# Adjustment of pressure to reach the required lattice parameter a of MgSe (rock salt)

The objective was a lattice parameter a of 5.388 Å (tolerance 0.007 Å) for MgSe (rock salt), adjusted through the pressure. Runs were done in Quantum ESPRESSO with PBEsol. No runs could be made outside the settings 0, 1.5, 3, 4.5 and 6 GPa.

The starting point was 3 GPa. The result was 5.373 Å. Because pressure usually shortens the lattice parameters, and because the value so far was too low, the search continued with 0 GPa. This run gave 5.450 Å. A run at 1.5 GPa, between 0 GPa and 3 GPa, was made next because the target lay between their results. It gave 5.410 Å. Between the neighbouring settings 1.5 GPa and 3 GPa the result crossed 5.388 Å, but no available setting came within the tolerance. The best result was 5.373 Å, from 3 GPa. A linear estimate placed the crossing near 2.4 GPa.